At which biaxial strain in the (001) plane does the mean nearest-neighbour distance of TaNbN (Cm) reach 2.127 Å, within 0.001 Å? This section answers the question with PBEsol calculations in VASP 6.6.1. Calculations are available only at -1.5, -0.75, 0, +0.75 and +1.5 %.

The initial run is made at 0 % and gives 2.139 Å. So far the value is too high. It is known that stretching a crystal usually moves its atoms apart. The next run accordingly used -0.75 % and obtained 2.134 Å. From a linear estimate through the last two points, the target lies at about -1.80 %. The next run therefore uses -1.5 % and gives 2.128 Å. This meets the target 2.127 Å within the tolerance, and no further run is needed.

The table that follows gives each run from the preceding description in chronological order.

| strain (%) | mean nearest-neighbour distance (Å) |
|---|---|
| 0 | 2.139 |
| -0.75 | 2.134 |
| -1.5 | 2.128 |